Among 11 crystals of space group R3m, we look for a Debye temperature of 466.7 K with a tolerance of 8.0 K. The Debye temperature of each candidate is calculated with MACE-MPA-0 in MACE, one at a time.

For every candidate, the mean atomic mass is already known. It is listed in the table below.

| candidate | mean atomic mass (u) |
|---|---|
| GaBP2 | 35.6 |
| Mg3Cu4O7 | 31.4 |
| In5SbAs4 | 99.6 |
| Si6SnC | 37.4 |
| CuGeAsS | 60.8 |
| Al4SbAsP2 | 45.8 |
| Si7Ge3 | 41.4 |
| Al5SbAs4 | 55.6 |
| Al3B2As3P2 | 38.9 |
| Mg3AlGaO6 | 24.1 |
| Ga5SbAs4 | 77.0 |

Earlier results for crystals of space group R3m show that those with a higher mean atomic mass mostly have a lower Debye temperature. This rule guides the choice of the next candidate.

Starting with In5SbAs4, we obtain 199.0 K. The value is short of the target, so a crystal with a lower mean atomic mass comes next. For GaBP2, with 35.6 u, the result is 464.6 K. This matches the target of 466.7 K within the tolerance, so this crystal is the one we are looking for.